One at a time, 9 crystals that contain zinc are calculated with PBEsol in CP2K 2026.2 until one has a Fermi velocity of 3.6 ×10⁵ m/s, within 0.2 ×10⁵ m/s. The crystal structures come from an earlier relaxation with PBE.

Each candidate comes with a known mean atomic mass, listed below.

| candidate | mean atomic mass (u) |
|---|---|
| Zn2NiPd (P4/mmm) | 73.97 |
| Ca2ZnPt (Amm2) | 85.15 |
| TiZnNiCu (P4mm) | 58.87 |
| Mn2ZnNi (P4/mmm) | 58.49 |
| ZnPtSn2 (P-3m1) | 124.47 |
| ZnCuSeS (P3m1) | 59.99 |
| ZnNi2Cu (Heusler) | 61.58 |
| ZnAgPt2 (P4/mmm) | 140.85 |
| MgZnSe2 (P4/mmm) | 61.91 |

The choice is guided by earlier results for crystals that contain zinc: where the mean atomic mass is higher, the Fermi velocity is mostly higher as well.

For Ca2ZnPt, the first candidate, the Fermi velocity is 5.0 ×10⁵ m/s. This is above the target. A candidate with a lower mean atomic mass should help, and MgZnSe2 has one, at 61.91 u. Its result is 3.6 ×10⁵ m/s. That meets the target of 3.6 ×10⁵ m/s, and the search stops after two runs.